Using PET-OMat-S in UPET, candidates from 13 crystals that contain molybdenum are calculated one after another until one has a density of 4.86 g/cm³, within 0.30 g/cm³.

Known mean atomic masses of the candidates:

```
candidate         mean atomic mass (u)
Cr2WMoN4 (Fmm2)                  54.98
WMo (Cmme)                      139.90
HfFe2MoSb2 (R3m)                104.94
NbW2MoSi8 (Cmmm)                 65.10
Rh3Mo (P6_3/mmc)                101.17
RuMo3 (P2_1/m)                   97.23
Ti2Nb3MoN6 (Cm)                  46.20
WMo8 (I4/mmm)                   105.72
Nb4MoCN4 (R3m)                   53.56
TiVIrMo (F-43m)                  96.74
CaMoSnO6 (P312)                  38.97
TiAgIrMo (Pmm2)                 110.98
CsFeMoP2 (I-4m2)                 69.33
```

Among crystals that contain molybdenum, a higher mean atomic mass has mostly gone with a higher density in earlier results, and the choice follows this.

First: Ti2Nb3MoN6, with a density of 7.35 g/cm³.

Above the target. A lower mean atomic mass is tried with CaMoSnO6 (38.97 u), which gives 4.69 g/cm³.

With this result the search is complete: this crystal meets 4.86 g/cm³.